The goal is a density of 3.291 g/cm³ for Si5Sn (Imm2), within 0.005 g/cm³. We look for the biaxial strain in the (001) plane that gives it. The runs use PET-OMAD-S in UPET. The catch is that runs exist for -3, -2, -1 and 0 % and for nothing in between.

First try: 0 %. That gives 3.256 g/cm³. Right now we are too low. From physics, stretching a crystal usually lowers its density. So the next run should use −1 %. That run gives 3.289 g/cm³. This is close enough to 3.291 g/cm³. We are done, after two runs.